Finding the strain along [001] under uniaxial stress at which Ba3HfTi2O9 (P4mm) reaches the wanted minimum direct gap

Using PBE in the unnamed plane-wave code, we search for the strain along [001] under uniaxial stress at which the minimum direct gap of Ba3HfTi2O9 (P4mm) equals 1.924 eV within 0.003 eV. Runs are possible only at -3, -2, -1 and 0 %.

We start at −3 % and obtain 1.916 eV. Since the first run, at an extreme setting, came out too low, settings on only one side are left. Next: −1 %, giving 2.005 eV.

Since the target falls between −3 % and −1 %, we try −2 % and get 1.924 eV. The target, 1.924 eV, is met within tolerance. Search complete.

The runs described above are collected below in the order they were carried out.

| strain (%) | minimum direct gap (eV) |
|---|---|
| −3 | 1.916 |
| −1 | 2.005 |
| −2 | 1.924 |